## Searching among crystals of space group R3 for a chosen formation energy

This section searches 9 crystals of space group R3 for one with a formation energy of -1.46 eV/atom, to within 0.07 eV/atom. Candidates are calculated one at a time with r2SCAN+D3(BJ) in the unnamed plane-wave code.

For each candidate, the volume per atom is already known from earlier calculations. These values are listed below.

```
candidate,volume per atom (Å³)
Mg2TiSiO6,9.36
Sc3Ga2InN6,13.33
MgTiZnSnO6,10.74
Mg2SiSnO6,9.84
Hf3SeS5,22.89
Zr3Te5Se,30.09
YV3O6,10.73
Zn2SiSnO6,10.02
Mg6Se5S,25.23
```

For crystals of space group R3, it is known from earlier results that the volume per atom and the formation energy mostly rise together: those with a larger volume per atom tend to have a higher formation energy. This served as a guide in choosing.

1. For Mg2TiSiO6, the first candidate, the formation energy is -3.12 eV/atom.
2. Since the result lies below the target, the next candidate should have a larger volume per atom. This is Zr3Te5Se, with 30.09 Å³, and its calculation gives -1.14 eV/atom.
3. The last two results define a straight line that reaches the target at a volume per atom of about 26.74 Å³. Of the candidates not yet calculated, Mg6Se5S (25.23 Å³) is closest, and its result is -1.51 eV/atom.

With this result the search is complete: this crystal is the one that was looked for, and it took three runs to find it.